I looked for the strain along [111] under uniaxial stress at which Si (diamond) has a minimum direct gap of 2.53 eV, allowing 0.02 eV either way, using r2SCAN in VASP 6.6.1. As it stands, we can compute results at -3, -2, -1 and 0 % and at no other settings.

The first run, at 0 %, gave 2.76 eV. With the extreme setting of the first run giving too high a result, every remaining candidate lay on a single side of it. Of these, -2 % was tried next, and the calculation returned 2.52 eV. With this result the target is met within the tolerance, after two runs.